Among 13 crystals that contain silicon, a crystal with a minimum direct gap of 1.09 eV within 0.20 eV is sought. The minimum direct gap is obtained for one candidate after another from r2SCAN calculations in VASP 6.6.1. The following table summarises the mean nearest-neighbour distance of the candidates, taken from earlier calculations.

```
candidate           mean nearest-neighbour distance (Å)
Si2C3 (I-4m2)                                      1.82
ZnSiO3 (R32)                                       1.83
ZrSi2GeO8 (C2/m)                                   1.82
SiO2 (P4_2/mnm)                                    1.76
HfSi2O6 (C2)                                       1.65
BeSiN2 (Pca2_1)                                    1.70
TiSi2GeO8 (P-1)                                    1.79
SiGe3 (P2_1/m)                                     2.41
Si5PbC6 (P3m1)                                     1.90
SrAlSiH (P3m1)                                     2.11
Zr3SiO8 (P2/m)                                     1.96
LuInSi2O7 (C2)                                     1.73
Ca6SiGeO2 (P4/mmm)                                 2.55
```

Among crystals that contain silicon, a larger mean nearest-neighbour distance has in earlier results mostly gone with a smaller minimum direct gap. The choice of candidates is guided accordingly. For Si2C3, the first candidate, the calculated minimum direct gap is 1.93 eV. With the result too high, a candidate with a larger mean nearest-neighbour distance is selected, namely Si5PbC6 at 1.90 Å. It yields 1.15 eV. The search is therefore complete, with this crystal as the result after two runs.